### Locating the share of Al replaced by Ga that gives ScAl2InN4 (Imma) a chosen lattice parameter c

The aim is to find the share of Al replaced by Ga at which the lattice parameter c of ScAl2InN4 (Imma) reaches 8.69 Å, to within 0.01 Å. Calculations with PET-MAD-S 1.6 in UPET are used for this. Calculations are restricted to 0, 25, 50, 75 and 100 %, with no values in between.

First run: 8.65 Å at 25 %. This lies below the target, and one point gives no direction. A second run at 0 % returns 8.61 Å.

A straight line through the last two runs reaches the target at about 50 %. The nearest available setting is 50 %, which gives 8.69 Å. The result is close enough to the target, and no further runs are needed.